# Control of mean nearest-neighbour distance in RbAlPBr (Cc) by biaxial strain in the (100) plane

At which biaxial strain in the (100) plane does the mean nearest-neighbour distance of RbAlPBr (Cc) come to 2.6536 Å, within 0.0004 Å? Calculations with vdW-DF-C09, performed in SIESTA, are used to answer this. Only the following settings can be evaluated: 0, +0.5, +1 and +1.5 %.

At 0 %, the initial run gives 2.6478 Å. At this stage the result is too low. It is known that stretching a crystal usually moves its atoms apart. The search therefore moves to +0.5 %, where the value is 2.6507 Å. A straight line through the last two runs reaches the target at about +1.00 %. The nearest available setting is +1 %, which gives 2.6536 Å. This is within the tolerance of the target, and the search ends.